Determination of the biaxial strain in the (0001) plane at which Li2TaNbO6 (R-3) reaches a target density

Objective: find the biaxial strain in the (0001) plane at which the density of Li2TaNbO6 (R-3) reaches 5.971 g/cm³ within 0.009 g/cm³. Each run is a PBEsol calculation in VASP. Runs are available only at the following settings: 0, +0.8, +1.6 and +2.4 %.

Run 1, at 0 %: 6.025 g/cm³. Because stretching a crystal usually lowers its density, and the value obtained so far is too high, the search moves to +1.6 %. This run gives 5.904 g/cm³. A straight line through the two most recent results crosses the target at approximately +0.71 %. Calculated at +0.8 %: 5.965 g/cm³. This meets the target within the tolerance, which concludes the search.

The following table lists the runs above in the order in which they were made.

| strain (%) | density (g/cm³) |
|---|---|
| 0 | 6.025 |
| 1.6 | 5.904 |
| 0.8 | 5.965 |